Problem: for SiC (R3m), which biaxial strain in the (0001) plane brings the mean nearest-neighbour distance to 1.8878 Å within 0.0005 Å? Each trial is an LDA calculation in VASP 6.6.1. Only the settings 0, +1.2, +2.4 and +3.6 % can be used for runs.

A first run at 0 % yields 1.8782 Å. Because stretching a crystal usually moves its atoms apart, a result that is too low calls for +2.4 % next. It gives 1.8862 Å.

Not far enough yet. The next run, further along at +3.6 %, gives 1.8875 Å. This matches 1.8878 Å within the tolerance, which ends the search.